### Finding the pressure that gives TiSiO4 (P-3m1) a wanted lattice parameter a

The aim is to find the pressure at which TiSiO4 (P-3m1) has a lattice parameter a of 5.462 Å, to within 0.007 Å. Runs are made with rigid-ion Morse in LAMMPS. Only the following settings can be run: 0, 2, 4, 6 and 8 GPa.

At 0 GPa the result is 5.494 Å. So far the result is too high. From physics we know that pressure usually shortens the lattice parameters. Following that, the next run is at 2 GPa, which gives 5.457 Å. With 5.457 Å at 2 GPa, the target is met. In total two runs were made.